The aim was to find the strain along [100] under uniaxial stress at which the uniaxial stress of GeC (Pm) came to 2.019 GPa, within 0.200 GPa. The runs used PET-OMat-S in UPET 0.3.1. Only a fixed set of settings was available for the simulations: -1, -0.5, +0.5 and +1 %.

Starting at -0.5 %, the calculation returned -0.818 GPa.

With the current value too low, the search drew on a basic fact: more stretching needs more tensile stress. Following it, the next run was made at +1 % and gave 1.978 GPa.

This result fell within the tolerance, so no further runs were needed. In all, the search took two runs.